**Tuning the density of states near the Fermi level of NbMoAs2 (P-3m1) by thickness of a film with (10-10) faces**

Target: density of states near the Fermi level of 0.76 states/eV per atom for NbMoAs2 (P-3m1), within 0.02 states/eV per atom. Setting to vary: thickness of a film with (10-10) faces. Calculations with PBEsol in Quantum ESPRESSO 7.5. Settings are limited to 5.8, 8.6, 11.5 and 14.4 Å. Other values cannot be run.

Run 1, at 5.8 Å, gives 0.94 states/eV per atom.

Too high at the first run, which sat at the edge of the settings. So we can only go one way. The next run uses 8.6 Å. Result: 0.77 states/eV per atom.

Close enough to 0.76 states/eV per atom. Search done after two runs.